The electron affinity across films with (100) faces and the choice of a candidate

We search 9 films with (100) faces for a crystal with an electron affinity of 4.23 eV, accepting deviations up to 0.05 eV. Each candidate is calculated separately with WC in SIESTA. All calculations start from crystal structures that had been relaxed beforehand with r2SCAN. The starting point is the band gap of the candidates, taken from earlier calculations and given in the following table.

| candidate | crystal structure | film | band gap (eV) |
|---|---|---|---|
| Ga5As3P2(100) | Imm2 | 5.9 Å | 0.3 |
| CsAuBr3(100) | I4/mmm | 11.5 Å | 0.8 |
| In3As2P(100) | Imm2 | 8.5 Å | 1.1 |
| AlIn2SbAs2(100) | Imm2 | 8.5 Å | 1.0 |
| GaIn4As5(100) | I-4 | 14.2 Å | 0.8 |
| Sr2GaSbO6(100) | I4/m | 5.5 Å | 2.0 |
| Cd6TeS5(100) | C2 | 12.6 Å | 1.4 |
| Mg4ZnO5(100) | C2/m | 12.9 Å | 0.3 |
| MgCd2S3(100) | Pmn2_1 | 4.1 Å | 2.8 |

Among films with (100) faces, a larger band gap has in earlier results mostly gone together with a smaller electron affinity. The search uses this to decide which candidate to try.

The search starts with Sr2GaSbO6(100), whose electron affinity is calculated to be 2.99 eV. Since the result lies below the target, we turn to a crystal with a smaller band gap, namely CsAuBr3(100) at 0.8 eV. It gives 5.39 eV. From the last two results on a straight line, the target lies at about 1.4 eV in band gap. The run on Cd6TeS5(100) (1.4 eV) gives 4.20 eV. With this value inside the tolerance, the crystal sought has been found, and the search ends after three runs.